**Crystals that contain fluorine: search for a given band gap**

The question was which of 9 crystals that contain fluorine has a band gap of 13.214 eV, within 0.300 eV. We calculated the band gap for one candidate at a time with G0W0@PBE in VASP. The structures used here had been relaxed beforehand with PBE.

The table below gives the known mean atomic mass of each candidate.

```
candidate,structure,mean atomic mass (u)
AgHF2,R-3m,36.7
TiTl2F6,P-3m1,63.4
Rb2HfF6,P-3m1,51.5
Na2LiF3,P-3m1,18.3
KAsF6,R-3,28.5
PbF2,fluorite,81.7
BeF2,P6_222,15.7
LiF,rock salt,13.0
CsCaF3,cubic perovskite,46.0
```

Among crystals that contain fluorine, a higher mean atomic mass had mostly gone with a smaller band gap in earlier results, and we chose candidates accordingly.

The first candidate was TiTl2F6, and its band gap came out as 7.447 eV. This was too low, so a crystal with a lower mean atomic mass came next: LiF, whose mean atomic mass is 13.0 u. It gave 13.141 eV. This crystal met 13.214 eV, which ended the search after two runs.